Finding a crystal of a chosen gap between filled and empty levels among nitrogen-doped crystals

The 10 candidates are nitrogen-doped crystals, and the aim is a gap between filled and empty levels of 1.72 eV within 0.07 eV. Calculations use r2SCAN in VASP 6.6.1, one candidate per run.

Values of change in volume per atom from earlier calculations are given for each candidate in the table below.

```
candidate  crystal structure                     defect  change in volume (%)
Al6O                    R-3m  N-doped, cell of 28 atoms                  0.50
WO3                ReO3 type  N-doped, cell of 32 atoms                  0.60
Nb4Ag2O11                R3c  N-doped, cell of 34 atoms                  0.76
Rb2MoO4                 C2/m  N-doped, cell of 28 atoms                  0.88
ScAl2GaO6               Imm2  N-doped, cell of 40 atoms                  0.91
Zn2CdO3               P6_3mc  N-doped, cell of 36 atoms                  0.00
Si4Ge3Sn5               P3m1  N-doped, cell of 36 atoms                 −3.33
AlInCdO4                Imma  N-doped, cell of 28 atoms                  0.37
Ba2TiPbO6              Fm-3m  N-doped, cell of 30 atoms                  0.73
SiO2                   I-42d  N-doped, cell of 24 atoms                  1.12
```

Previous results for nitrogen-doped crystals indicate that a larger change in volume per atom mostly comes with a larger gap between filled and empty levels. Candidates were chosen with this in mind. A first calculation, for N-doped Ba2TiPbO6, gives 0.00 eV. Too low. Next comes N-doped SiO2, whose change in volume per atom is larger (1.12 %). Result: 1.73 eV. This crystal is the one sought, and the search ends.